This search goes through 13 crystals of space group Cm, calculating the mean nearest-neighbour distance of each in turn with PBEsol in the unnamed plane-wave code, until one reaches 2.581 Å within 0.030 Å. Already known for every candidate is its mean atomic mass, given here.

| candidate | mean atomic mass (u) |
|---|---|
| Sr3Cu2PbO6 | 57.76 |
| CuAg2SeC3S2N3 | 41.70 |
| ZrHf | 134.86 |
| Al5Ga3Sb4As4 | 70.68 |
| ZrHf5CN5 | 88.81 |
| AlB5As2P4 | 29.56 |
| TiW2CN2 | 75.93 |
| Hf4TeSe2S5 | 96.65 |
| BaZr2PbO6 | 62.30 |
| AlGa3SbAs2P | 67.34 |
| Ge7SnPb4 | 121.33 |
| AlGa2Cd3Sb3Te3 | 104.31 |
| HfSiC2 | 57.65 |

For crystals of space group Cm, a higher mean atomic mass has mostly gone with a larger mean nearest-neighbour distance in earlier results. The choice is guided by that.

The first candidate is Sr3Cu2PbO6, and its mean nearest-neighbour distance comes out as 2.119 Å. Below target, so the search moves to a higher mean atomic mass: ZrHf5CN5 at 88.81 u gives 2.245 Å. With the value too low, Ge7SnPb4 is tried next for its higher mean atomic mass of 121.33 u. Result: 2.580 Å. The search ends here, after three runs: this crystal meets the target, 2.581 Å.